This search looked for the biaxial strain in the (0001) plane at which Ti2Mo2SiC3 (P6_3/mmc) had a volume per atom of 11.553 Å³, within 0.020 Å³. All runs used PBE in VASP. Runs were limited to -2.4, -1.6, -0.8 and 0 %, and the answer was sought among these settings only.

The search began with a run at -1.6 % and a result of 11.448 Å³.
The value at that point was too low. Since stretching a crystal usually gives it more volume, the next run used -0.8 %, which gave 11.564 Å³.
This was within the tolerance, and the search ended there.
Interpolation between the runs placed the exact value of 11.553 Å³ at about -0.876 %.